The question was at which biaxial strain in the (001) plane the mean nearest-neighbour distance of Sr2HfTiO6 (P4/mmm) reached 2.182 Å, within 0.002 Å. It was answered with PBE calculations in VASP. Runs were available for -1.5, 0, +1.5 and +3 %, and only for these.

A first run was made at 0 %. It gave 2.163 Å. The result up to this point was too low, and stretching a crystal usually moves its atoms apart. The search accordingly moved to +1.5 %, where the value was 2.178 Å. The last step went the right way but not far enough, so +3 %, further on, was run next. It gave 2.190 Å. Between the neighbouring settings +1.5 % and +3 %, the results bracketed the target of 2.182 Å, yet neither lay within the tolerance. The nearer of the two was +1.5 %, at 2.178 Å. Interpolating in a straight line gave about +2.0 % for the target.